The question was at which biaxial strain in the (0001) plane the density of CoAg (R-3m) reached 10.04 g/cm³, within 0.02 g/cm³. I answered it with calculations using PBEsol in VASP. Runs were possible at -0.8, 0, +0.8 and +1.6 % and at no other settings.

Starting at 0 %, I got 10.10 g/cm³. The result so far was too high, and stretching a crystal usually lowers its density. That pointed to +1.6 % as the next setting, which gave 9.90 g/cm³.

Drawing a straight line through the last two results put the target at roughly +0.48 %, so I ran the closest available setting, +0.8 %. It gave 10.00 g/cm³. Neither 0 % nor +0.8 % gave a result within the tolerance, although these two neighbouring settings straddled 10.04 g/cm³. Interpolating linearly between them gave about +0.48 %. Of the two, +0.8 % came closest with 10.00 g/cm³.